Aim: find the strain along a shortest lattice vector under uniaxial stress at which W2MoSeS5 (single layer) has a band gap of 1.789 eV, within 0.005 eV, using PBEsol in CP2K. Runs are possible only at -1, -0.5, 0, +0.5 and +1 %.

The first run, at 0 %, gives 1.767 eV. That is too low, and one run does not show which way to go, so a second run follows at -0.5 %: 1.790 eV.

With 1.790 eV at -0.5 %, the target is reached after two runs. An interpolation between runs gives about -0.478 % for exactly 1.789 eV.